### Finding the biaxial strain in the (0001) plane for a set Fermi velocity in VMoN2 (P-3m1)

This entry finds the biaxial strain in the (0001) plane at which the Fermi velocity of VMoN2 (P-3m1) reaches 4.82 ×10⁵ m/s, within 0.02 ×10⁵ m/s. Calculations with PBEsol in FLEUR MaX-R8.1 supply each value. Only the settings -2.4, -1.2, 0, +1.2 and +2.4 % are available for this search.

At 0 %, the first calculation gives 4.96 ×10⁵ m/s. The value is too high, and a single run gives no direction, so the next run uses +1.2 %. It yields 4.83 ×10⁵ m/s. This meets the target of 4.82 ×10⁵ m/s within the tolerance, so no further run follows.